PBEsol+D3(BJ) calculations in GPAW 26.7.0 are used to identify, among 10 crystals of three elements, a crystal whose effective electron mass equals 0.30 mₑ within 0.02 mₑ. One candidate is calculated at a time. The crystal structures had been relaxed beforehand with r2SCAN.

The following table lists the candidates together with their minimum direct gap, taken from earlier calculations.

| candidate | structure | minimum direct gap (eV) |
|---|---|---|
| BeCd4Se5 | I-4 | 0.89 |
| MgCdSe2 | P3m1 | 1.16 |
| Si3SnO8 | P-4m2 | 3.66 |
| CsKF2 | P4/mmm | 5.12 |
| Ga5As3P2 | Imm2 | 0.95 |
| LiInTe2 | P3m1 | 0.97 |
| Au5Cl4F | I4/mmm | 1.22 |
| InAlSb2 | P3m1 | 0.32 |
| Zn5HgS6 | Pm | 1.23 |
| Si6GeC5 | P31m | 1.41 |

Earlier results for crystals of three elements show that a larger minimum direct gap mostly goes with a larger effective electron mass, and this trend is used to guide the choice of candidates. A value of 0.06 mₑ is obtained for Ga5As3P2, the first candidate. A larger minimum direct gap is sought next because the value is too low, and Si6GeC5, with a minimum direct gap of 1.41 eV, gives 0.34 mₑ. Linear estimation based on the last two results indicates a minimum direct gap of roughly 1.34 eV. The candidate nearest to this, Zn5HgS6 at 1.23 eV, results in 0.14 mₑ. The search was concluded without a match. Based on the results obtained and the selection rule applied, the sought crystal is expected to have a minimum direct gap between 1.23 eV and 1.41 eV, but no untried candidate falls within this interval. The closest result, 0.34 mₑ, was obtained for Si6GeC5.